To find a crystal with a cohesive energy of 7.97 eV/atom, within 0.03 eV/atom, among 9 crystals that contain oxygen, we calculate the cohesive energy of the candidates one by one, with r2SCAN+rVV10 in the unnamed code.

Each candidate's mean atomic mass is known in advance. Here they are.

```
candidate            mean atomic mass (u)
ScOF (P2_1/c)                       26.65
HfO2 (Pbca)                         70.16
Ta2O5 (Cmmm)                        63.13
Li2O (antifluorite)                  9.96
TiO2 (P2_1/c)                       26.62
HfSiO4 (I4_1/amd)                   45.10
Ta2O5 (C2/m)                        63.13
Ta2O5 (Pbam)                        63.13
Ta2O5 (Pmmn)                        63.13
```

Earlier results for crystals that contain oxygen show that those with a higher mean atomic mass mostly have a higher cohesive energy, and this guides the choice.

1. Our first choice is ScOF. The result is 6.78 eV/atom.
2. Since the value is too low, we pick a candidate with a higher mean atomic mass. That is HfSiO4, at 45.10 u, which yields 7.33 eV/atom.
3. The result falls short of the target. Next comes Ta2O5 (Cmmm), with a higher mean atomic mass of 63.13 u, and it gives 7.51 eV/atom.
4. That is too low, so we turn to a crystal with a higher mean atomic mass: HfO2, whose mean atomic mass is 70.16 u. It gives 7.98 eV/atom.

With this crystal the target of 7.97 eV/atom is met, and the search ends after four runs.